The aim is to find the strain along [111] under uniaxial stress at which the transverse strain of Al2Ir (antifluorite) reaches -0.710 %, within 0.070 %, using r2SCAN calculations in GPAW 26.7.0. For now, the runs are limited to the settings -2, -1, +1 and +2 %.

The first run, at -2 %, gives 0.691 %. So far the result is too high. It is known that a crystal that is stretched in one direction usually shrinks across it. Following this, the search moves to -1 % and obtains 0.347 %. Next, +2 % is chosen as the setting nearest to +2.1 %, where a straight line through the last two runs meets the target. It gives -0.700 %. Here the result falls within the tolerance around the target -0.710 %, and the search ends.